**Biaxial strain in the (0001) plane as a control parameter for the density of WMoSe3S (P3m1)**

This section determines which biaxial strain in the (0001) plane brings the density of WMoSe3S (P3m1) to 8.3 g/cm³ within 0.1 g/cm³, using PBE+D3(BJ) in VASP 6.6.1. Calculations are available only at -3, -1.5, 0, +1.5 and +3 %.

Beginning at 0 %, the calculation returns 7.9 g/cm³. It is known that stretching a crystal usually lowers its density. Given a result that is too low, the search continued with -3 %, which gave 8.3 g/cm³. This meets the target 8.3 g/cm³ within the tolerance, and no further run is needed.